## Search over share of Ge replaced by Sn for a target bulk modulus in Ge (diamond)

Using PBE in the unnamed plane-wave code, the share of Ge replaced by Sn is varied until the bulk modulus of Ge (diamond) lies within 1.0 GPa of 45.1 GPa. The available settings were limited to 0, 25, 50, 87.5 and 100 %.

Starting at 100 %, the calculation gives 35.9 GPa. A value below the target came from the very first run, which used an extreme setting. Only the settings on the opposite side are left, and 50 % is tried next, giving 45.4 GPa. Here the target of 45.1 GPa is met within the tolerance, after two runs in total.